At what biaxial strain in the (001) plane does Co2CuAg (P2/m) reach a mean nearest-neighbour distance of 2.621 Å, within 0.003 Å? Calculations with PET-OMat-S in UPET can answer that, as follows. Of all the settings one might want, only 0, +0.75, +1.5 and +2.25 % can actually be computed.

Starting at +2.25 %, the calculation gives 2.641 Å. The value so far is too high. Since stretching a crystal usually moves its atoms apart, the next setting to try is +0.75 %, which gives 2.602 Å. A linear estimate based on the last two runs suggests +1.48 %. The closest setting is +1.5 %, and the calculation there gives 2.622 Å. This result is close enough to 2.621 Å, and the search ends after three runs.